Finding the biaxial strain in the (0001) plane that gives Cd2GeSnO6 (R3) a target strain normal to the plane

At which biaxial strain in the (0001) plane does the strain normal to the plane of Cd2GeSnO6 (R3) come to −0.936 %, within 0.100 %? To answer this, PET-MAD-S 1.6 calculations are run in UPET 0.3.1 at several settings. No run can be made at settings other than -1, -0.5, +0.5 and +1 %.

The search starts at −1 %, where the result is 1.079 %. The next setting follows from the fact that a crystal that is stretched in a plane usually gets thinner across it. Since the value so far is too high, the run is made at −0.5 %, and the result is 0.546 %. The last two results define a straight line that reaches the target at about +0.89 %. Since the closest setting available is +1 %, the next run uses it and gives −0.976 %. That is close enough to the target of −0.936 %, and the search stops after three runs.